For YAl4BN6 (P3m1) I wanted the pressure at which the lattice parameter a reaches 3.1222 Å, within 0.0040 Å. I searched for it with PBE calculations in Quantum ESPRESSO 7.5. Runs can be done at 0, 3, 6 and 12 GPa and at no other setting.

My first run was at 3 GPa. It gave 3.1305 Å. The current value is too high. Pressure usually shortens the lattice parameters, so I chose 12 GPa as the next setting. It gave 3.0794 Å.

Since the target falls between the runs at 3 GPa and 12 GPa, I chose 6 GPa, between the two. It gave 3.1124 Å. This search ended without a match. 3 GPa and 6 GPa are next to each other among the available settings, and their results enclose 3.1222 Å, yet both fall outside the tolerance. I record 3 GPa as the closest, with 3.1305 Å. Interpolating linearly between them puts the target at about 4.4 GPa.